Among 11 crystals of four elements, one with an effective hole mass of 1.643 mₑ (tolerance 0.070 mₑ) is sought. The effective hole mass is calculated candidate by candidate using r2SCAN in VASP 6.6.1. The crystal structures were relaxed beforehand with PBEsol.

Previously calculated values of the minimum direct gap are as follows for each candidate.

```json
[
  {"candidate": "CuBiSeO", "structure": "P4/nmm", "minimum direct gap (eV)": 0.780},
  {"candidate": "HfTiSn2O6", "structure": "P4/mmm", "minimum direct gap (eV)": 1.381},
  {"candidate": "HfSnPb2O6", "structure": "P4mm", "minimum direct gap (eV)": 3.116},
  {"candidate": "Rb2KInF6", "structure": "Fm-3m", "minimum direct gap (eV)": 6.388},
  {"candidate": "Y2SnPbO6", "structure": "R32", "minimum direct gap (eV)": 1.565},
  {"candidate": "SrBiIO2", "structure": "Cmcm", "minimum direct gap (eV)": 3.762},
  {"candidate": "Li2AlGaO4", "structure": "C2/m", "minimum direct gap (eV)": 5.848},
  {"candidate": "ZnAlInO4", "structure": "R3m", "minimum direct gap (eV)": 2.416},
  {"candidate": "ZrSi4GeN8", "structure": "Pm", "minimum direct gap (eV)": 3.149},
  {"candidate": "ZnSnBi2O6", "structure": "R3", "minimum direct gap (eV)": 3.687},
  {"candidate": "YScInN3", "structure": "I4mm", "minimum direct gap (eV)": 1.071}
]
```

Candidates are picked using a trend seen in earlier results for crystals of four elements, where a larger minimum direct gap mostly goes with a larger effective hole mass. ZrSi4GeN8 is tried first and gives 1.329 mₑ. This is too low, so a crystal with a larger minimum direct gap is tried next: SrBiIO2, whose minimum direct gap is 3.762 eV. It gives 1.660 mₑ. This is the crystal being sought, so the search ends here.